For 8 films with (11-20) faces, the ionisation energy is computed candidate by candidate with PBE in SIESTA until one reaches 4.586 eV within 0.040 eV. Structural relaxation was performed with PBEsol before the property calculations.

For each candidate, the band gap is available from earlier calculations and is given in the table below.

| candidate | crystal structure | film | band gap (eV) |
|---|---|---|---|
| Si2Sn(11-20) | P3m1 | 4.1 Å, H-capped | 2.08 |
| Si3Ge(11-20) | R3m | 7.8 Å, H-capped | 1.22 |
| GeSn2C(11-20) | R3m | 5.9 Å | 0.20 |
| Al3In2As5(11-20) | R3m | 4.1 Å | 1.84 |
| SiGe(11-20) | R-3m | 7.9 Å, H-capped | 1.28 |
| YScAlN3(11-20) | P3m1 | 4.8 Å | 0.61 |
| ScTlSe2(11-20) | R-3m | 7.8 Å | 1.37 |
| MgHgO2(11-20) | P3m1 | 6.7 Å | 1.57 |

Among films with (11-20) faces, previous calculations indicate that those with a larger band gap mostly have a higher ionisation energy, which is used to select the next candidate.

The search starts with GeSn2C(11-20): 4.213 eV. The value falls short of the target. YScAlN3(11-20), whose band gap is larger at 0.61 eV, is calculated next. It gives 3.155 eV. YScAlN3(11-20) departs from the assumed trend, so factors other than band gap also contribute. The search continues. As the value is below the target, Al3In2As5(11-20) is tried next, having a larger band gap (1.84 eV). It yields 5.287 eV. A linear estimate in band gap gives about 1.44 eV. The best match left is ScTlSe2(11-20) (1.37 eV), with 4.609 eV. The crystal therefore matches the target of 4.586 eV within tolerance, after four runs.